Using UPET with PET-OMat-S, we vary the strain along [001] under uniaxial stress for Ti4Si7Ge (C2) until its density comes to 4.40 g/cm³, within 0.01 g/cm³. The setting can take the values -1.2, 0, +1.2 and +2.4 %, and runs at intermediate settings are not possible.

The first run, at −1.2 %, gives 4.46 g/cm³.

So far the result is too high. It is known that stretching a crystal usually lowers its density. This points to +1.2 % as the next setting, which yields 4.40 g/cm³. The result is close enough to 4.40 g/cm³, and no further runs are needed.